Among 12 nitrogen-doped crystals, we look for a substitution energy of 2.836 eV, within 0.200 eV. The substitution energy of each candidate is calculated in turn, with SevenNet-0+D3(BJ) in SevenNet 0.13.0. Before starting, it helps to look at what is already known. The change in volume per atom of each candidate has been calculated before and is given below.

```
candidate   crystal structure                                                               defect  change in volume (%)
SiGe4Sn                  P3m1                                            N-doped, cell of 36 atoms                  −3.4
SrTiO3       cubic perovskite                                            N-doped, cell of 40 atoms                   0.6
ScAl3O6                    R3                                            N-doped, cell of 40 atoms                   0.6
BaTiO3                   Pmm2   N-doped, +0.8% biaxial strain in the (100) plane, cell of 40 atoms                   0.6
NaLiNb2O6                  R3                                            N-doped, cell of 40 atoms                   0.5
Mg2ZnO3                  Immm                                            N-doped, cell of 30 atoms                   0.6
LiNbO2               P6_3/mmc                                            N-doped, cell of 32 atoms                   0.3
HfSnSe2S2                P3m1                                            N-doped, cell of 24 atoms                  −1.1
ZrHf2Se4S2                 Cm                                            N-doped, cell of 27 atoms                  −0.1
Ba2LaRuO6                 R-3                                            N-doped, cell of 30 atoms                   0.1
TiSnSeS3                 P3m1  N-doped, +1.6% biaxial strain in the (0001) plane, cell of 24 atoms                  −0.7
Y2O3                    P-3m1    N-doped, +1% biaxial strain in the (0001) plane, cell of 30 atoms                   0.5
```

Among nitrogen-doped crystals, a larger change in volume per atom has mostly gone with a higher substitution energy in earlier results. This tells us where to look first.

1. The first candidate is N-doped NaLiNb2O6, and its substitution energy comes out as 4.937 eV.
2. Too high. We therefore choose N-doped TiSnSeS3, with a smaller change in volume per atom of −0.7 %, and obtain 2.287 eV.
3. From the last two results, a straight line suggests a change in volume per atom of roughly −0.5 %. Among the candidates still open, N-doped ZrHf2Se4S2 is closest with −0.1 %. It gives 0.530 eV.
4. Here the rule of thumb fails: N-doped ZrHf2Se4S2 takes us further from the target. The change in volume per atom alone does not decide the result, but we continue. We fell short, so next comes N-doped LiNbO2, whose change in volume per atom of 0.3 % is larger. Its result is 2.853 eV.

That is within the tolerance, so this crystal is the one we wanted.